## Required strain along [001] under uniaxial stress for a target band gap in SrTiO3 (Amm2)

This memo tracks a search on SrTiO3 (Amm2). The strain along [001] under uniaxial stress is varied until the band gap is 3.94 eV within 0.03 eV. All runs use B3LYP in Quantum ESPRESSO 7.5. Before these calculations, the structures were relaxed with PBE. Results can be obtained only for -3, -1.5, 0, +1.5 and +3 %.

Run 1 at 0 % gives 3.85 eV. That is too low. One run does not show which way to go, so a second run is made at -3 %. It gives 3.58 eV. The last two points, joined by a straight line, hit the target near +1.0 %. Next run: +1.5 %. Result: 3.96 eV. This falls within the tolerance, and the search is done.